A crystal with the wanted density among crystals of space group Pm

This report tracks a search among 11 crystals of space group Pm for a density of 4.97 g/cm³ within 0.10 g/cm³, using PBE+D3(BJ) in VASP 6.6.1, one candidate per run.

Each candidate's mean atomic mass is known beforehand:

| candidate | mean atomic mass (u) |
|---|---|
| Ru2Br3Cl3 | 68.53 |
| Ga2In2TeSe3 | 91.70 |
| Sn4Te2SeS5 | 80.78 |
| TiWMo2Se8 | 87.95 |
| Sb4Se3S3 | 82.01 |
| Sn2Se3S | 84.40 |
| V2Mo2SeS7 | 49.76 |
| Bi4Sb4TeSe6S5 | 104.23 |
| Al2Ga2In4Se5S3 | 71.48 |
| Ga8Te2Se5S | 77.49 |
| WMo3Te5Se3 | 112.22 |

Earlier results for crystals of space group Pm show that those with a higher mean atomic mass mostly have a higher density. This guides the choice. The first candidate is Al2Ga2In4Se5S3, with a density of 4.60 g/cm³. Since the value is too low, we pick Ga8Te2Se5S, whose mean atomic mass is higher at 77.49 u. The result is 5.02 g/cm³. The target of 4.97 g/cm³ is met, and the search ends with this crystal.